Using the unnamed code with PBEsol, we search for the biaxial strain in the (001) plane at which the in-plane stress of ZrTi2N3 (I4/mmm) equals -6.76 GPa, allowing 1.00 GPa. Runs can be performed at -2, -1, +1 and +2 %, but not at any intermediate setting.

At -2 %, the first result is -15.19 GPa. Given that more stretching needs more tensile stress, we step from a result that is too low to +1 %. There we find 6.31 GPa. The last two runs suggest, on a straight line, a setting of about -0.8 %. We use -1 % and get -7.13 GPa. The result falls within the tolerance, and no further runs are needed.